Find the strain along [0001] under uniaxial stress at which Pt6Si2Ge (P-6) has a uniaxial stress of -0.92 GPa, within 0.20 GPa. The runs use r2SCAN in VASP 6.6.1. Only the settings -2, -1, +1 and +2 % can be used for runs.

Run 1, at -2 %, gives -1.98 GPa. So far the result is too low, and more stretching needs more tensile stress. This points to +1 %, which gives 0.91 GPa.

Drawing a straight line through the last two points puts the target near -0.9 %. We run the nearest setting, -1 %, and get -1.01 GPa. This is within the tolerance, and the search stops here, after three runs.